Search for a wanted mean nearest-neighbour distance among crystals of four elements

We look for a crystal with a mean nearest-neighbour distance of 2.0068 Å, within 0.0300 Å, among 14 crystals of four elements. Candidates are calculated one at a time with PBEsol, using VASP 6.6.1. Below is a table of the candidates and their known mean atomic mass.

```
candidate   structure  mean atomic mass (u)
HfNbPb2O6         R3m                  78.2
CaZnAsBr          R3m                  65.1
NbPtSiP        P4/nmm                  86.8
NaY2FeO6          R-3                  35.3
HfGe4SnO8        P2/m                  51.1
Cu3AgSb4S8         Pm                  65.1
ZrHf2NbO8        C2/m                  55.8
GaInSbN          Pmm2                  80.1
TaNb4VN6          P-6                  57.3
HfV2WN2          P4mm                  82.0
HfSi3Ge2C2         Cm                  54.0
Hg2PbTe2Se         Cm                 157.1
Li2NiCuO4       I-4m2                  25.0
Sc3GaCu4O8      P-3m1                  36.7
```

The selection is guided by a trend seen in earlier results for crystals of four elements: a higher mean atomic mass mostly comes with a larger mean nearest-neighbour distance.

The first candidate is Cu3AgSb4S8, and its mean nearest-neighbour distance comes out at 2.3476 Å. The result is above the target. We therefore move to a crystal with a lower mean atomic mass, namely Li2NiCuO4 (25.0 u), which gives 1.9159 Å. From the last two results, a straight line reaches the target at a mean atomic mass of roughly 33.4 u. The remaining candidate closest to this is NaY2FeO6, at 35.3 u, and it gives 1.9590 Å. A linear estimate puts the target at a mean atomic mass of about 46.7 u. Of the remaining crystals, HfGe4SnO8 comes closest with 51.1 u, and its calculation gives 1.9973 Å. This is the crystal the search was looking for.